# The minimum direct gap of crystals that contain zinc and the search for a wanted value

The target is a minimum direct gap of 1.248 eV, with a tolerance of 0.090 eV, and the candidates are 13 crystals that contain zinc. Their minimum direct gap is calculated one by one with PBE in Quantum ESPRESSO 7.5.

The volume per atom of each candidate, known from earlier calculations, is listed in the table below.

```
candidate                  volume per atom (Å³)
MgZnSeS (Pmm2)                             23.3
Zn3Cd3TeSe3S2 (P31m)                       26.3
ZnCdSe2 (R3m)                              26.6
RbZnF3 (cubic perovskite)                  14.7
ZnBeTeSe (P3m1)                            23.1
Mg2ZnCdO4 (R3m)                            10.7
MgZnGa4O8 (F-43m)                          10.8
Zn2Cd2TeSe3 (Pmm2)                         28.1
MgZn2CdSe4 (P-42m)                         25.8
ZnS (P6_422)                               18.2
Mg5ZnS6 (Cmmm)                             17.7
CaZn3Te4 (Amm2)                            34.7
Zn4BeSe5 (I-4m2)                           22.2
```

For crystals that contain zinc, it is known from earlier results that the volume per atom and the minimum direct gap mostly move in opposite directions: those with a larger volume per atom tend to have a smaller minimum direct gap. This served as a guide in choosing. The search begins with ZnS, for which the calculation gives 1.574 eV. Since the result lies above the target, the next candidate should have a larger volume per atom. This is Zn4BeSe5, with 22.2 Å³, and its calculation gives 1.505 eV. As this is above the target, the next candidate is MgZnSeS, whose volume per atom of 23.3 Å³ is larger. Its calculation yields 1.969 eV. The result for MgZnSeS moved away from the target, contrary to the rule of thumb, which shows that the volume per atom is not the only factor. The search nevertheless continues. With the result too high, Zn2Cd2TeSe3 is chosen next for its larger volume per atom of 28.1 Å³. It gives 0.359 eV. A linear estimate from the two most recent results places the target near a volume per atom of 25.4 Å³. Among the crystals left, MgZn2CdSe4, with 25.8 Å³, is closest and yields 1.225 eV. The result agrees with the target of 1.248 eV within the tolerance, and the search among the crystals ends here.